**Selecting one of the crystals of space group Cm by its minimum direct gap**

We search 10 crystals of space group Cm for a minimum direct gap of 0.67 eV within 0.10 eV. The minimum direct gap of each candidate is calculated separately with r2SCAN in VASP 6.6.1. Before these calculations, the structures were relaxed with PBEsol.

The mean atomic mass of each candidate is already known and is listed below.

```
candidate,mean atomic mass (u)
Zr4Se3S5,64
AlGa2InAs4,73
CdHgSn2Te4,133
HfGe3O8,44
Sc3GaInN5,39
Al2GaInN4,37
La2TaAsO8,55
Si2Ge,43
Sc2InBN4,34
Ge3TeSeS,76
```

For crystals of space group Cm, earlier results link the mean atomic mass to the minimum direct gap. Those with a higher mean atomic mass mostly have a smaller minimum direct gap. The search makes use of this trend.

The first calculation, for Sc2InBN4, gives 1.27 eV. The value lies above the target. The next choice is La2TaAsO8, with a higher mean atomic mass of 55 u. It gives 3.42 eV. Against expectation, the result for La2TaAsO8 is further from the target. The mean atomic mass gives only a rough guide. Since the value is too high, CdHgSn2Te4 is taken next for its higher mean atomic mass of 133 u. The result is 0.71 eV. This value is within the tolerance. The search ends with this crystal, after three runs.